The aim is to find which of 14 crystals of space group Imma has a density of 3.990 g/cm³, to within 0.200 g/cm³. The density is calculated for one candidate at a time with PBE in GPAW.

The candidates are listed below with their mean atomic mass, which is already known.

| candidate | mean atomic mass (u) |
|---|---|
| MgAl | 25.64 |
| CaZrO3 | 35.86 |
| KTeSeO6 | 37.96 |
| LuInSn | 136.17 |
| CaTiO3 | 27.19 |
| LuGaSb | 122.15 |
| TiVC2 | 30.71 |
| LiBiI4 | 120.59 |
| SrSnO3 | 50.87 |
| ZnCuAu | 108.63 |
| TiVMn | 51.25 |
| LaMnCo | 84.26 |
| NbVC2 | 41.97 |
| YNiCu | 70.38 |

Among crystals of space group Imma, a higher mean atomic mass has mostly gone with a higher density in earlier results. The search uses this to pick the next candidate.

The first calculation, for KTeSeO6, gives a density of 4.379 g/cm³. As the result is too high, the search moves to a lower mean atomic mass, choosing TiVC2 (30.71 u). This gives 5.320 g/cm³. For TiVC2 the result moves away from the target, which shows that the mean atomic mass does not decide everything. As the result is too high, the search moves to a lower mean atomic mass, choosing MgAl (25.64 u). This gives 2.198 g/cm³. As the result is too low, the search moves to a higher mean atomic mass, choosing CaTiO3 (27.19 u). This gives 3.926 g/cm³. This is the crystal being sought, so the search ends here.